Take 12 crystals of two elements. We're looking for a band gap of 1.087 eV, to within 0.200 eV. We compute one candidate at a time, with WC in GPAW 26.7.0. The geometries here were relaxed with HSE06 first. These calculations used them as they were. Here's the mean atomic mass of each candidate. That part is known already.

| candidate | structure | mean atomic mass (u) |
|---|---|---|
| Ga2Se3 | Cc | 75.27 |
| Mg2C | antifluorite | 20.21 |
| HfO2 | P2_1/c | 70.16 |
| BeO | P4_2/mnm | 12.51 |
| MgS | P4_2/mnm | 28.18 |
| ZnP2 | Pna2_1 | 42.44 |
| MgSe | P4_2/mnm | 51.64 |
| PbTe | rock salt | 167.40 |
| SnO2 | rutile | 50.24 |
| SiN2 | Pa-3 | 18.70 |
| HfO2 | P4_2/nmc | 70.16 |
| Ga2Te3 | Cc | 104.45 |

Earlier results for crystals of two elements show a pattern. Those with a higher mean atomic mass mostly have a smaller band gap. We use that to pick the next candidate.

1. Start with HfO2 (P2_1/c). It comes out at 3.888 eV.
2. That's above the target. We go for a higher mean atomic mass: Ga2Te3, with 104.45 u. Result: 0.649 eV.
3. Too low. So next we want a lower mean atomic mass. That's Ga2Se3, at 75.27 u. It gives 1.045 eV.

This crystal fits. The search ends here.